# Selection from crystals of space group P4/mmm that contain oxygen by minimum direct gap

The task is to find, among 12 crystals of space group P4/mmm that contain oxygen, a crystal with a minimum direct gap of 2.05 eV, within 0.07 eV. Candidates are calculated one at a time with revPBE in FLEUR. All structures were relaxed with PBEsol before these calculations.

Each candidate is listed below with its mean atomic mass, which is already known.

| candidate | mean atomic mass (u) |
|---|---|
| Ba2ZrTiO6 | 50.97 |
| Sr2TiSnO6 | 43.78 |
| HfTiPb2O6 | 73.68 |
| Ba2ZrHfO6 | 64.04 |
| TiSnPb2O6 | 67.70 |
| Ba2ZrSnO6 | 58.06 |
| Sr2ZrSnO6 | 48.12 |
| HfTiO4 | 48.39 |
| Mg3ZnO4 | 25.29 |
| ZrTiPb2O6 | 64.95 |
| Ba2HfTiO6 | 59.70 |
| Ba2TiSnO6 | 53.72 |

The choice of candidates follows a trend seen in earlier results for crystals of space group P4/mmm that contain oxygen, where a higher mean atomic mass mostly goes with a smaller minimum direct gap.

For Mg3ZnO4, the first candidate, the minimum direct gap comes out as 3.66 eV. With the result too high, the search turns to a higher mean atomic mass. Ba2TiSnO6, with 53.72 u, gives 2.14 eV. From a straight line through the last two results, the target corresponds to a mean atomic mass of about 55.40 u. The nearest candidate left is Ba2ZrSnO6, with 58.06 u. It gives 2.68 eV. The result for Ba2ZrSnO6 moved away from the target, contrary to the working rule, so the mean atomic mass does not determine the outcome alone. The search continues. Since the value exceeds the target, a crystal with a higher mean atomic mass is chosen next. This is TiSnPb2O6, at 67.70 u, which gives 1.87 eV. The linear estimate from the last two results is a mean atomic mass of about 65.56 u. ZrTiPb2O6, with 64.95 u, is the nearest remaining candidate. Its result is 1.70 eV. The result of ZrTiPb2O6 did not follow the working rule and moved away from the target. Other factors besides the mean atomic mass are involved, and further candidates are calculated. With the result too low, the search turns to a lower mean atomic mass. Ba2HfTiO6, with 59.70 u, gives 2.01 eV. The search ends here, since this crystal meets the target within the tolerance.